Which pressure gives ZnCd2Te3 (I-4m2) a band gap of 0.82 eV, within 0.01 eV? To find out, we calculate the band gap with PBEsol in VASP at several settings. The choice is restricted to 0, 1, 2, 3 and 4 GPa, since these are the only settings at which a run can be made.

The first run, at 0 GPa, gives 0.75 eV.

An extreme setting was used first, and it produced a value below what we want. The search can only go one way from there. The next run, with 2 GPa, gives 0.89 eV.

A straight line through the last two runs reaches the target at about 1.0 GPa. The nearest setting available is 1 GPa, which gives 0.82 eV.

That is close enough to the target of 0.82 eV, so we stop.